Search among crystals of space group P4/mmm that contain gallium for a target elastic constant C11

Goal: find among 15 crystals of space group P4/mmm that contain gallium a crystal whose elastic constant C11 is 120 GPa, within 8 GPa. Each candidate was calculated separately with PET-OMAD-S in UPET 0.3.1. Earlier calculations had given the volume per atom for every candidate, as shown in the following table.

| candidate | volume per atom (Å³) |
|---|---|
| Ga2CoRu | 12.46 |
| Y6GaPbB2 | 24.29 |
| AlGaBi2 | 24.82 |
| Y6GaPbC2 | 22.55 |
| Ga2TeS | 21.26 |
| GaAuBi2 | 23.85 |
| TiGa | 15.11 |
| Sc2GaCu | 17.46 |
| Ti2GaCu | 14.44 |
| GaAlN2 | 8.88 |
| Sc2ZnGa | 18.01 |
| Sc5GaAs6 | 19.86 |
| GaPt6Pb | 15.81 |
| GaInTe2 | 26.86 |
| Cs2GaTlCl6 | 29.92 |

Earlier results for crystals of space group P4/mmm that contain gallium showed that those with a larger volume per atom mostly have a lower elastic constant C11. This guided the choice of candidates.

The first candidate was Cs2GaTlCl6, and its elastic constant C11 came out as 47 GPa.

The value was below the target. We moved to a smaller volume per atom and took GaInTe2 (26.86 Å³), which gave 74 GPa.

From a linear estimate through the last two results, the target lay near a volume per atom of 21.65 Å³. Of the candidates left, Ga2TeS came closest with 21.26 Å³. It gave 101 GPa.

A linear estimate gave about 17.32 Å³ for the volume per atom. The closest candidate left was Sc2GaCu, with 17.46 Å³, and it came out at 154 GPa.

Joining the last two results by a straight line gave a volume per atom of about 19.90 Å³. We took Sc5GaAs6, the nearest remaining candidate at 19.86 Å³, and got 150 GPa.

The search was closed after five runs without finding a suitable crystal. To reach 120 GPa, the volume per atom would have had to lie between 19.86 Å³ and 21.26 Å³, going by the rule and the results obtained. The untried candidates all fell outside this range. The closest value recorded was 101 GPa, for Ga2TeS.